The question is which strain along [100] under uniaxial stress gives FeNiPdPt (P2/m) a volume per atom of 13.25 Å³, with a tolerance of 0.01 Å³. PET-OMat-S calculations in UPET settle it. Runs are restricted to 0, +1.5, +3 and +4.5 %, and the search is confined to these settings.

The first run, at 0 %, gives 13.14 Å³. It is known that stretching a crystal usually gives it more volume. Because the current value is too low, the next run used +3 % and obtained 13.27 Å³. The results at 0 % and +3 % bracket the target. A run at +1.5 % gives 13.21 Å³. No available setting meets the tolerance. The target of 13.25 Å³ falls between the results of the adjacent settings +1.5 % and +3 %, with +3 % the closer at 13.27 Å³. By linear interpolation the target would be reached at about +2.5 %.